We look for the pressure that brings the lattice parameter c of GeSn2C (P-4m2) to 5.63 Å, to within 0.01 Å, with PBE+D3(BJ)+SOC calculations run in VASP 6.6.1. Runs can be done only at 0, 2, 4 and 6 GPa.

The first run, at 0 GPa, gives 5.70 Å. The value so far is too high. Since pressure usually shortens the lattice parameters, the next setting is 2 GPa, which gives 5.66 Å. A straight line through the last two results points to roughly 3.5 GPa. We take 4 GPa, the nearest setting available, and get 5.62 Å. That meets the target 5.63 Å within the tolerance. Search complete after three runs.